We want the mean nearest-neighbour distance of Co2SbAsS2 (P2_1) to come to 2.330 Å, within 0.002 Å, by changing the biaxial strain in the (001) plane. Calculations with PBE in VASP show when it does. Only the settings -1.6, -0.8, 0, +0.8 and +1.6 % are available for runs.

The first run, at 0 %, gives 2.335 Å.

The value is too high. Since stretching a crystal usually moves its atoms apart, the next setting to try is -0.8 %, which gives 2.324 Å. Neither -0.8 % nor 0 % lands within the tolerance, although their results lie on either side of 2.330 Å. Of the two, 0 % comes closest, with 2.335 Å. Linear interpolation suggests the target would be met at about -0.36 %.